# Search over biaxial strain in the (0001) plane for the density of NbMoCN (R3m)

Target: a density of 8.37 g/cm³ for NbMoCN (R3m), within 0.01 g/cm³. Setting varied: biaxial strain in the (0001) plane. Method: PBE in VASP. Values are available at -3, -2, -1 and 0 %. Other settings have no entries.

At 0 %, the first run gives 8.20 g/cm³.

Because stretching a crystal usually lowers its density, a value that is too low calls for a move to −2 %. The run with −2 % gives 8.37 g/cm³. This matches the target of 8.37 g/cm³ within the tolerance. The search stops after two runs.